Finding the pressure that gives PtSi (Pnma) a set maximum zone-centre phonon frequency without LO shift

At which pressure would the maximum zone-centre phonon frequency without LO shift of PtSi (Pnma) come to 411.2 cm⁻¹, within 1.0 cm⁻¹? We answered this with PBEsol runs in the unnamed code. Runs were possible only at 0, 3, 6 and 12 GPa.

The search began at 0 GPa, with a result of 404.6 cm⁻¹.
Because the first run, at an extreme setting, already gave a value that was too low, the search could only move in one direction. 6 GPa came next and gave 418.2 cm⁻¹.
Following a straight line through the previous two runs to about 2.9 GPa, we ran at the nearest setting, 3 GPa, and obtained 411.5 cm⁻¹.
The value was within the tolerance, which ended the search.